# Finding the share of In replaced by Al that gives YSc4In3N8 (Pm) the wanted mean nearest-neighbour distance

The question here is which share of In replaced by Al gives YSc4In3N8 (Pm) a mean nearest-neighbour distance of 2.154 Å, within 0.004 Å, and we settled it with PBE calculations in CP2K 2026.2. The available runs are restricted to 0, 33.3, 66.7 and 100 %, and intermediate settings were not computed.

A first calculation at 0 % yields 2.282 Å. With the first run at an extreme setting giving too high a value, there was only one way to go, and 66.7 % was run next, giving 2.164 Å.

The last step helped but did not go far enough, so 100 %, further along, came next and gave 2.154 Å. This is within the tolerance, which ends the search after three runs.

A complete list of these runs, in the order in which they were made, is given in the table that follows.

```
share replaced (%)	mean nearest-neighbour distance (Å)
0	2.282
66.7	2.164
100	2.154
```